### Finding the pressure that gives PtRuS4 (Cmmm) a chosen lattice parameter a

At what pressure does the lattice parameter a of PtRuS4 (Cmmm) reach 7.34 Å, to within 0.01 Å? We answer this with calculations using PBEsol in VASP 6.6.1. We can carry out runs at 0, 3, 6 and 9 GPa and at no other settings.

Starting at 0 GPa, we find 7.50 Å. So far the value is too high. Physics gives a clear hint here: pressure usually shortens the lattice parameters. Following that hint, we move to 3 GPa and obtain 7.44 Å.

By a straight-line estimate from the two latest runs, we need about 8.0 GPa. The closest setting is 9 GPa, which gives 7.34 Å. The search is finished, since this value is close enough to 7.34 Å. It took three runs.